**Biaxial strain in the (111) plane as a control on the volume per atom of Rb2ScAgBr6 (Fm-3m)**

I sought the biaxial strain in the (111) plane at which the volume per atom of Rb2ScAgBr6 (Fm-3m) comes to 34.74 Å³ with a tolerance of 0.07 Å³, running PBE calculations in ABINIT 10.8.3 at several settings. The available data are limited to the settings 0, +1.5, +3 and +4.5 %.

At 0 %, the starting point, the result is 33.78 Å³. It is known that stretching a crystal usually gives it more volume. With the current value too low, this points me towards +3 %, where the result is 34.74 Å³. This meets the target of 34.74 Å³ within the tolerance, which concludes the search.